The question is which of 13 crystals that contain lanthanum has an effective electron mass of 0.34 mₑ, within 0.03 mₑ. The effective electron mass is calculated with PBE in CP2K, for one candidate at a time. These calculations start from structures relaxed with r2SCAN.

For each candidate, the minimum direct gap is already known from earlier calculations. The following table gives these values.

| candidate | minimum direct gap (eV) |
|---|---|
| KLaZr2O6 (Pmm2) | 3.482 |
| La2TaAlO7 (Cmmm) | 0.718 |
| NaLaHf2O6 (I-42m) | 4.119 |
| LaYMgO4 (I4mm) | 2.859 |
| LaLu5Al2O12 (Cm) | 4.174 |
| LaLuO3 (P2_1/m) | 4.026 |
| NaLaZr2O6 (I-42m) | 3.728 |
| LaLuAl2O6 (P-3m1) | 3.757 |
| LaY5Al2O12 (Cm) | 4.649 |
| KLaZr2O6 (P4/mmm) | 3.216 |
| La2LuTaO7 (Cmmm) | 2.975 |
| KLaSn2O6 (P4/mmm) | 1.807 |
| LaLuAl2O6 (I-42m) | 3.779 |

Among crystals that contain lanthanum, the minimum direct gap and the effective electron mass mostly rise together. So a larger minimum direct gap points to a larger effective electron mass. This guides the next choice.

The first candidate is LaLuO3. Its effective electron mass comes out as 1.20 mₑ.

This lies above the target. A crystal with a smaller minimum direct gap is tried next: KLaSn2O6, at 1.807 eV. The result is 0.19 mₑ.

Since this is too low, LaYMgO4 is chosen next. Its minimum direct gap, 2.859 eV, is larger. It gives 0.50 mₑ.

The wanted minimum direct gap lies between 1.807 eV and 2.859 eV, judging by the results and the rule that guided the search. No untried candidate falls in this range. The search therefore ends here, after three runs. The closest value was 0.19 mₑ, for KLaSn2O6.